Using PBEsol in GPAW, the pressure was adjusted from run to run to bring the density of Mo3Ge (Pm-3n) to 10.215 g/cm³, within 0.010 g/cm³. The available settings are limited to 0, 1.5, 3, 4.5 and 6 GPa.

Starting at 0 GPa, the value obtained is 10.127 g/cm³. It is known that pressure raises the density. As the value at this point was too low, 1.5 GPa was chosen next and returned 10.185 g/cm³. The last step went in the right direction but not far enough, so the next run is at 4.5 GPa, further on. It gives 10.299 g/cm³. As the target is bracketed by 1.5 GPa and 4.5 GPa, a calculation at the intermediate setting 3 GPa follows, giving 10.243 g/cm³. The search closes with no setting found. 3 GPa gives the closest result, 10.243 g/cm³, and is one of the two neighbouring settings 1.5 GPa and 3 GPa whose results bracket 10.215 g/cm³. Joining those results with a straight line gives about 2.3 GPa for the target.

The following table sets out each of these runs in turn, from first to last.

| pressure (GPa) | density (g/cm³) |
|---|---|
| 0 | 10.127 |
| 1.5 | 10.185 |
| 4.5 | 10.299 |
| 3 | 10.243 |